A search over thickness of a film with (100) faces for a chosen ionisation energy of SiO2 (P4_2/mnm)

To find the thickness of a film with (100) faces at which SiO2 (P4_2/mnm) had an ionisation energy of 8.602 eV, within 0.010 eV, a series of PBE calculations was run in Quantum ESPRESSO 7.5. Runs could be performed only at 4.2, 6.4, 8.5 and 10.6 Å.

Starting at 4.2 Å, the first result was 8.902 eV.

Since the first run was at the limit of the range and gave too high a value, every remaining candidate lay on one side of it. The following run used 6.4 Å and returned 8.739 eV.

Since the last step had not gone far enough, the search continued in the same direction to 8.5 Å, which gave 8.660 eV.

The result had moved towards the target but fell short, and the next run, at 10.6 Å, gave 8.606 eV.

The result lay within the tolerance of the target, so the search for 8.602 eV was complete after four runs.